The biaxial strain in the (0001) plane is sought at which Zn5CdO6 (P3m1) has a volume per atom of 13.056 Å³ within 0.020 Å³. Each run is a PET-OMat-S calculation in UPET. Calculations are available only at -1.5, -1, -0.5 and 0 %.

A first run at −1 % yields 12.950 Å³.
So far the value is too low, and stretching a crystal usually gives it more volume. This points to −0.5 %, which gives 13.026 Å³.
Not far enough yet. Continuing to 0 % gives 13.103 Å³.
The search ends without a match. Settings −0.5 % and 0 % are neighbours whose results bracket 13.056 Å³, yet both fall outside the tolerance. Closest is −0.5 %, at 13.026 Å³, and a straight line between the two results meets the target near −0.31 %.